### Which share of S replaced by Se gives MgHgS2 (R3m) the wanted band gap

For MgHgS2 (R3m), the share of S replaced by Se is sought that brings the band gap to 1.32 eV, within 0.09 eV, using HSE06@PBE calculations in GPAW. Before these calculations, all structures had been relaxed with PBE. The accessible settings are limited to 0, 16.7, 83.3 and 100 %.

A first calculation at 100 % returns 0.99 eV. An extreme setting was tried first and returned a value below the target. The search continues on the one side left, with 16.7 %, which gives 1.57 eV.

The linear estimate from the last two runs is about 53 %. The closest setting available is 83.3 %, which gives 1.12 eV. Between 16.7 % and 83.3 % the result crosses 1.32 eV, yet neither setting falls within tolerance. The nearer of the two is 83.3 %, giving 1.12 eV. Interpolating linearly between them gives about 54 % for the target.